**Strain along [010] under uniaxial stress required for a target transverse strain of AlGaInP3 (Cm)**

Calculations with PET-MAD-S 1.6 in UPET determine the strain along [010] under uniaxial stress at which the transverse strain of AlGaInP3 (Cm) comes to −0.11 %, within 0.03 %. Runs can be performed at -1, -0.5, +0.5 and +1 % and at no other setting.

At −0.5 %, the first result is 0.13 %.

The current value is too high. It is known that a crystal that is stretched in one direction usually shrinks across it, so the search moves to +1 % and obtains −0.25 %.

The last two runs, joined by a straight line, reach the target at about +0.45 %. The run at +0.5 %, the nearest setting, yields −0.12 %.

This meets the target within the tolerance, and no further runs are needed.